At which biaxial strain in the (110) plane does the maximum zone-centre phonon frequency without LO shift of CdSe (zinc blende) reach 172.31 cm⁻¹, within 0.50 cm⁻¹? I answer this with r2SCAN calculations in the unnamed code. I can give results for -3, -2, -1 and 0 % only, since these are the settings at which runs are possible.

The run at 0 % comes first and gives 162.88 cm⁻¹.

The first run uses the setting at one end of the range and gives a value that is too low. Only settings on one side remain, so −2 % comes next. It gives 169.14 cm⁻¹.

The last two runs, joined by a straight line, point to about −3.0 %. I take −3 % as the nearest setting and obtain 172.04 cm⁻¹.

With this, the search is done. The result is within the tolerance, and it took three runs.